### Locating a desired minimum direct gap among crystals of space group P-6m2

Here the aim was a minimum direct gap of 0.829 eV, within 0.100 eV, among 10 crystals of space group P-6m2. Each candidate was calculated in turn at the HSE06@PBE level in GPAW. Prior to these calculations, all structures were relaxed with PBEsol. Known values of the mean atomic mass for all candidates are given in the following table.

```
candidate  mean atomic mass (u)
CdPb4S5                  110.15
Pb3Te2Se                 159.30
Mg3ZnSe4                  56.77
KZnP                      45.15
Mg3CdS4                   39.20
CdZnS2                    60.48
Ca3SeS2                   43.89
Y2GaInO6                  45.83
K2Be2BiAs                 63.35
YNbSN2                    48.38
```

Among crystals of space group P-6m2, a higher mean atomic mass has mostly gone with a smaller minimum direct gap in earlier results. The search was guided by this relation.

With Ca3SeS2 as the first candidate, the minimum direct gap is 3.697 eV.

With the value above the target, we turned to Pb3Te2Se, whose mean atomic mass is higher at 159.30 u, giving 0.852 eV.

Since its value matches the target of 0.829 eV within the tolerance, this crystal is the one that was looked for.